Which of 16 crystals of two elements has a density of 7.8 g/cm³, within 0.2 g/cm³? I calculated the density for one candidate at a time, using r2SCAN+D3(BJ) in the unnamed code.

Each candidate's mean atomic mass is known beforehand and listed here.

| candidate | structure | mean atomic mass (u) |
|---|---|---|
| Bi2Se3 | Pnma | 130.97 |
| MoS2 | R3m | 53.36 |
| SiO2 | P4_12_12 | 20.03 |
| RuS2 | rutile | 55.06 |
| SiO2 | rutile | 20.03 |
| KP3 | I4/mcm | 33.00 |
| SiO2 | P6_322 | 20.03 |
| CdF2 | fluorite | 50.14 |
| HfO2 | Pca2_1 | 70.16 |
| SiC | NiAs type | 20.05 |
| NbTe2 | P6_3/mmc | 116.04 |
| SrCl2 | fluorite | 52.84 |
| Se2C | C222_1 | 56.65 |
| CdSe | zinc blende | 95.69 |
| SnS2 | P4_2/nmc | 60.94 |
| ZrSe2 | I4_1/amd | 83.06 |

Earlier results for crystals of two elements show that those with a higher mean atomic mass mostly have a higher density. I used this to choose the candidates. I started with MoS2. Its density comes out as 5.0 g/cm³. Since the value is too low, the next choice is CdSe, whose mean atomic mass is higher at 95.69 u. The result is 5.6 g/cm³. The result is below the target, so I took Bi2Se3, with a higher mean atomic mass of 130.97 u. It gives 7.7 g/cm³. This is the crystal in question. The search is finished after three runs.